The task is to find, among 8 crystals that contain antimony, one with a volume per atom of 31.8 Å³, within 0.7 Å³. Candidates are calculated one by one with rev-vdW-DF2 in VASP 6.6.1.

Each candidate's mean atomic mass is already available. The table shows it:

| candidate | mean atomic mass (u) |
|---|---|
| Zn2Sb2O5 (P-3m1) | 50.5 |
| Sn2SbS2Br3 (Cmc2_1) | 82.9 |
| GeSb4Te7 (P-3m1) | 121.1 |
| Sb2Te3 (C2/m) | 125.3 |
| Ga3Sb2As2N3 (R3m) | 64.5 |
| GeBi2Sb2Se7 (P3m1) | 107.2 |
| Al2B2SbN3 (Pmm2) | 29.9 |
| Sb6Te3Se4S2 (P-1) | 99.6 |

For crystals that contain antimony, mean atomic mass and volume per atom mostly rise together in earlier results. A higher mean atomic mass thus points to a larger volume per atom. This rule is limited to crystals that contain antimony.

1. For the first candidate, GeBi2Sb2Se7, the volume per atom is 27.1 Å³.
2. The result is below the target, so we pick a crystal with a higher mean atomic mass. This is Sb2Te3, with 125.3 u. It yields 32.4 Å³.

Its result lies within the tolerance of the target value, 31.8 Å³. This crystal is the one sought.